Our aim is a mean nearest-neighbour distance of 2.7278 Å for SnSe2 (CdI2 type), within 0.0005 Å. The setting to vary is the shear strain between [1-100] and [0001], and each run is an LDA calculation in SIESTA. Runs can be done at 0, +1.8, +3.6 and +5.4 %, but not at any setting in between or beyond.

The first run, at +3.6 %, gives 2.7243 Å. Since the result is too low and the direction is not yet known, we make a second run at 0 %. The result is 2.7312 Å. Drawing a straight line through the last two points puts the target near +1.8 %, so we run at +1.8 %, the closest setting available, and get 2.7275 Å. This lies within the tolerance, and we stop here after three runs.